**Choosing the share of Sn replaced by Sb that gives LaRhSn (P-62m) a target lattice parameter a**

Suppose we need LaRhSn (P-62m) with a lattice parameter a of 7.6230 Å, within 0.0040 Å. Which share of Sn replaced by Sb achieves this? Calculations with PBE in SIESTA will tell. Calculations are available only at the following settings: 0, 33.3, 66.7 and 100 %.

The first run, at 66.7 %, gives 7.6612 Å. So far the value is above the target. A second point at 0 % gives 7.5852 Å. The linear estimate from the last two runs is about 33 %. Taking the nearest setting, 33.3 %, we find 7.6227 Å. Since this result is within the tolerance of the target, no further run is needed.

All of the runs discussed in the steps above are summarised in the table that follows, in the order they were made.

| share replaced (%) | a (Å) |
|---|---|
| 66.7 | 7.6612 |
| 0 | 7.5852 |
| 33.3 | 7.6227 |